At which biaxial strain in the (001) plane does the minimum optical phonon frequency of SrF2 (fluorite) reach 238.23 cm⁻¹? We allow a tolerance of 1.00 cm⁻¹ and find the answer with PBEsol calculations in VASP. To answer this, we work with a short list of settings: -3.6, -2.4, -1.2 and 0 %. No other settings can be used for the runs.

To start, we run the calculation at 0 %. It gives 216.60 cm⁻¹.

With -2.4 %, the next run gives 231.59 cm⁻¹. We chose this setting because the first run, made at one end of the range, gave a value that was too low, which leaves only the settings on one side.

If we draw a straight line through the last two results, it meets the target at roughly -3.5 %. We take the closest available setting, -3.6 %, and get 237.88 cm⁻¹.

That result lies within the tolerance, and we can stop here. The search took three runs.